## Selecting from crystals of two elements by volume per atom

The task is to find, among 11 crystals of two elements, one whose volume per atom is 13.04 Å³ within 0.80 Å³. Calculations use PBEsol+D4 in the unnamed plane-wave code, one crystal at a time. The mean atomic mass of each candidate is already known:

| candidate | mean atomic mass (u) |
|---|---|
| LaSe (CsCl type) | 108.94 |
| CdF2 (fluorite) | 50.14 |
| HgS (rock salt) | 116.33 |
| InSe (R3m) | 96.90 |
| TiO (NiAs type) | 31.93 |
| LaBi (rock salt) | 173.94 |
| MgTe (wurtzite) | 75.95 |
| BaS (rock salt) | 84.70 |
| LaSb (rock salt) | 130.34 |
| AgI (zinc blende) | 117.39 |
| YCu (CsCl type) | 76.23 |

The choice is guided by earlier results for crystals of two elements: where the mean atomic mass is higher, the volume per atom is mostly larger as well.

1. Calculated first, YCu has a volume per atom of 19.65 Å³.
2. Too high. Next comes CdF2, with a lower mean atomic mass of 50.14 u, giving 12.86 Å³.

With this result the search is complete: this crystal meets 13.04 Å³.